Finding a target band gap among crystals that contain scandium

Target: a band gap of 0.303 eV ± 0.060 eV, among 8 crystals that contain scandium. Each band gap is calculated individually with PBEsol in Quantum ESPRESSO 7.5. Previous calculations provide the mean nearest-neighbour distance of every candidate, as listed below.

| candidate | structure | mean nearest-neighbour distance (Å) |
|---|---|---|
| Sc2GaInN4 | P2/m | 2.209 |
| Sc4BiSb3 | Pm-3m | 2.919 |
| LiScI2N2 | P2_1/c | 2.113 |
| Sc3C2F | P-3m1 | 2.261 |
| YSc2Ga2N5 | R-3m | 2.208 |
| ScNbSi2 | Pmn2_1 | 2.519 |
| ScAlO3 | R32 | 1.956 |
| YSc3Pt4Sb4 | P-43m | 2.736 |

For crystals that contain scandium, earlier results link a larger mean nearest-neighbour distance to a smaller band gap in most cases. This trend guides which candidate is tried next.

1. Starting with Sc2GaInN4, we obtain a band gap of 1.569 eV.
2. Since the value is too high, we choose ScNbSi2, whose mean nearest-neighbour distance is larger at 2.519 Å. The result is 0.000 eV.
3. The value falls short. Sc3C2F, with a smaller mean nearest-neighbour distance of 2.261 Å, is tried next and gives 0.336 eV.

It is the crystal that was looked for, found after three runs.